# On the strain along [100] under uniaxial stress at which Li4NbO4 (I4/m) attains a set transverse strain

The strain along [100] under uniaxial stress is to be found at which Li4NbO4 (I4/m) has a transverse strain of 0.51 %, within 0.10 %. Calculations are done with PET-MAD-S 1.6 in UPET. Runs can be performed at the following settings only: -3, -1.5, +1.5 and +3 %.

First, +1.5 % is tried, giving -0.52 %. The value so far is too low. Since a crystal that is stretched in one direction usually shrinks across it, -3 % was run next. It gave 1.09 %. A straight line through the two latest results meets the target at about -1.4 %. The setting -1.5 % is taken as nearest and gives 0.53 %. This is close enough to the target. The search was completed in three runs.

The table below lists the runs described above, in the sequence in which they were performed.

| strain (%) | transverse strain (%) |
|---|---|
| 1.5 | -0.52 |
| -3 | 1.09 |
| -1.5 | 0.53 |